We are given 17 antimony-doped crystals and need one with a substitution energy of 2.9 eV, to within 0.2 eV. Candidates are calculated one by one using LDA in VASP.

Here are the candidates together with their change in volume per atom, taken from earlier calculations.

| candidate | crystal structure | defect | change in volume (%) |
|---|---|---|---|
| ZnS | R3m | Sb-doped, cell of 24 atoms | 3.118 |
| Si3Sn | R3m | Sb-doped, cell of 28 atoms | -0.466 |
| InAg6Sn | P4/mmm | Sb-doped, +3% biaxial strain in the (001) plane, cell of 32 atoms | 0.182 |
| NbSiC2 | P6_3mc | Sb-doped, cell of 32 atoms | 0.950 |
| Mg2ZnO3 | P-3m1 | Sb-doped, +1.2% biaxial strain in the (0001) plane, cell of 24 atoms | 4.315 |
| ZnCd3S4 | P3m1 | Sb-doped, −2.4% biaxial strain in the (0001) plane, cell of 32 atoms | 1.413 |
| WMoS4 | P-6m2 | Sb-doped, cell of 24 atoms | 3.443 |
| MgZnCd4Se6 | Pm | Sb-doped, cell of 24 atoms | 1.461 |
| Mg5CdTe6 | C2 | Sb-doped, cell of 36 atoms | 1.265 |
| SrLi2GeS4 | I-42m | Sb-doped, +0.8% biaxial strain in the (001) plane, cell of 32 atoms | 1.489 |
| SiGe3Sn2 | P3m1 | Sb-doped, cell of 24 atoms | 0.731 |
| SiC | zinc blende | Sb-doped, cell of 54 atoms | 1.563 |
| Ge3Sn | R3m | Sb-doped, +0.5% biaxial strain in the (0001) plane, cell of 28 atoms | 1.030 |
| MoN | P6_3/mmc | Sb-doped, cell of 32 atoms | 2.650 |
| Si | I4_1/amd | Sb-doped, cell of 48 atoms | 1.821 |
| HfNiSn | half-Heusler | Sb-doped, cell of 24 atoms | -0.027 |
| Co3NiSi8 | Pm-3m | Sb-doped, cell of 24 atoms | 3.370 |

Earlier results for antimony-doped crystals show that those with a larger change in volume per atom mostly have a higher substitution energy. This guides the choice of the next candidate.

Starting with Sb-doped SiC, the calculation gives a substitution energy of 4.1 eV. Too high, then. Next is Sb-doped NbSiC2, whose change in volume per atom of 0.950 % is smaller, and it yields 2.9 eV. This is the crystal we were looking for, so the search ends.